We seek a crystal among 10 crystals of space group R-3m with a transverse speed of sound of 1.711 km/s, within 0.060 km/s. The transverse speed of sound is computed for one candidate at a time. The calculations use PET-OMat-S in UPET 0.3.1. Each candidate's mean nearest-neighbour distance was calculated before. The values are listed here.

```
candidate	mean nearest-neighbour distance (Å)
NiO	2.11
Cr6GaSi	2.48
CoCu3	2.52
LaPt2Si	2.68
FeCoPt2	2.67
Zr3Ge3N8	2.06
LaNdH6	2.36
Nb2Cr3Mo	2.64
Zr3Mo2N5	2.23
HfVO4	2.11
```

Earlier results for crystals of space group R-3m show a pattern. Those with a larger mean nearest-neighbour distance mostly have a lower transverse speed of sound. This guides the choice. The search begins with FeCoPt2. It gives 2.455 km/s. The result lies above the target. So we move to a larger mean nearest-neighbour distance. LaPt2Si, with 2.68 Å, gives 1.673 km/s. This crystal meets the target of 1.711 km/s. The search stops here.